Finding the biaxial strain in the (0001) plane that gives TiCoSi (P-62m) the volume per atom we want

At what biaxial strain in the (0001) plane does the volume per atom of TiCoSi (P-62m) reach 13.008 Å³, to within 0.009 Å³? In this example we answer that question with SevenNet-0 calculations in SevenNet. We are limited to a fixed set of settings here, namely -0.5, 0, +0.5 and +1 %, so no other values can be chosen.

We begin at 0 %, which gives 12.985 Å³. At the moment the value is too low. It helps to recall that stretching a crystal usually gives it more volume. Following this, we choose +1 %, and the result is 13.076 Å³. Since the target falls between the values at 0 % and +1 %, the next run is at +0.5 %, in between. This gives 13.032 Å³. No setting meets the tolerance. The target of 13.008 Å³ falls between the results for 0 % and +0.5 %, which are next to each other in the list of settings. Of these, 0 % comes closest, giving 12.985 Å³. Drawing a straight line between the two results suggests the target would be reached at roughly +0.24 %.

To sum up, the following table gathers the runs described so far, listed in the order in which they were done.

```
strain (%),volume per atom (Å³)
0,12.985
1,13.076
0.5,13.032
```